At what share of In replaced by Al does the longitudinal speed of sound of In6SbAs4P (Cm) reach 4.05 km/s, to within 0.10 km/s? We answer this with calculations using SevenNet-0 in SevenNet. In this exercise the calculations can be carried out only at the settings 0, 33.3, 50, 83.3 and 100 %, so the answer must be chosen from among these values.

Our first run is made at 100 %, and it gives 5.50 km/s. With the first setting taken from one end of the range, the value it gives is too high, and so the search can only continue in one direction. Moving on to 50 %, we obtain 4.31 km/s.

Drawing a straight line through the last two results, we expect the target near 39 %. We therefore run at 33.3 %, the closest setting available, and obtain 3.99 km/s. The result is within the tolerance of the target, so we stop here, having made three runs.